## The density across crystals that contain carbon and how to locate a target value

Among 11 crystals that contain carbon, we look for a density of 5.2 g/cm³, within 0.1 g/cm³. The density of each candidate is calculated in turn, with PBE in VASP 6.6.1.

To guide the search we use the mean atomic mass, already known for each candidate and listed below.

```
candidate        mean atomic mass (u)
Si3C2 (P-3m1)                      22
Si5C (P-62m)                       25
Al2BC3 (P-6m2)                     17
RhC3 (I4/mmm)                      35
NbC4 (P6/mmm)                      28
Si3GeC4 (P-43m)                    26
CO (rock salt)                     14
SiC4 (P4/mmm)                      15
Si5C (P6/mmm)                      25
Ca2Mg3C2 (C2/m)                    25
Si2C (I4/mcm)                      23
```

We can use what is known about crystals that contain carbon. In earlier results, those with a higher mean atomic mass mostly had a higher density, and we choose the next candidate accordingly.

1. The first candidate is Si3C2, and its density comes out as 3.2 g/cm³.
2. Too low. We therefore choose NbC4, with a higher mean atomic mass of 28 u, and obtain 3.4 g/cm³.
3. The result is below the target, so the next candidate should have a higher mean atomic mass. We take RhC3, whose mean atomic mass is 35 u, and get 6.7 g/cm³.

After three runs, the search ends without a match. The results so far, together with the rule that guided the search, place the wanted crystal at a mean atomic mass between 28 u and 35 u, but none of the untried candidates falls in that range. The closest result was that of RhC3, at 6.7 g/cm³.